This part of the report searches for the strain along [0001] under uniaxial stress that gives Sc4AlIn2N7 (R3m) a uniaxial stress of -2.26 GPa, within 0.50 GPa, based on calculations with PET-OMat-S in UPET 0.3.1. Only the settings -1.5, -0.75, +0.75 and +1.5 % were available for the runs.

A first run was made at +1.5 % and gave 5.16 GPa. It is known that more stretching needs more tensile stress. As the current value was too high, this pointed towards -0.75 %, and that run returned -2.58 GPa. That is within the tolerance, so this run concluded the search.